# Locating the pressure at which CuAuPd2Sn2 (P-3m1) attains a target lattice parameter c

The aim is to find the pressure at which the lattice parameter c of CuAuPd2Sn2 (P-3m1) reaches 5.50 Å, within 0.01 Å. This is determined by a series of PBE calculations in the unnamed code. Within this study, a crystal can be evaluated at 0, 2.5, 5, 7.5 and 10 GPa only.

Starting at 0 GPa, one obtains 5.60 Å. The result up to this point is too high. Given that pressure usually shortens the lattice parameters, the setting 5 GPa is examined next. It gives 5.53 Å. A linear estimate from the last two runs places the target near 7.1 GPa. The closest setting available is 7.5 GPa, which yields 5.50 Å. The result at 7.5 GPa, 5.50 Å, is sufficiently close to 5.50 Å. In total, three runs were needed.